At which share of Sn replaced by Si does Sn (diamond) have a shear modulus of 31.2 GPa? A deviation of up to 2.0 GPa is accepted. The search uses PBEsol calculations run in VASP 6.6.1. Calculations can be performed at 0, 37.5, 50, 87.5 and 100 % and at no other setting.

The first setting is 0 %. It yields 21.5 GPa. Run 1 used the outermost setting. The value was below the target. Settings past this end do not exist. The search therefore continues inward with 50 %. This run gives 38.3 GPa. Drawing a straight line through the last two runs puts the target at about 29 %. The run is made at 37.5 %, as close as possible. It gives 31.5 GPa. The tolerance is met. The search concludes with three runs in total.